## The work function of CaMnSi (P4/nmm) as a function of thickness of a film with (100) faces

The goal is a work function of 3.18 eV for CaMnSi (P4/nmm), within 0.03 eV. We vary the thickness of a film with (100) faces and calculate with PBE in CP2K. Before these calculations, all structures had been relaxed with PBEsol. Calculations are available only at 3.9, 5.8, 7.8 and 9.7 Å.

A first run at 7.8 Å yields 3.32 eV.

This is too high. One run does not show which way to go. A second run at 3.9 Å gives 2.70 eV.

The results at 3.9 Å and 7.8 Å lie on either side of the target. A run at 5.8 Å gives 3.19 eV.

This value is close enough to 3.18 eV. The search is complete after three runs.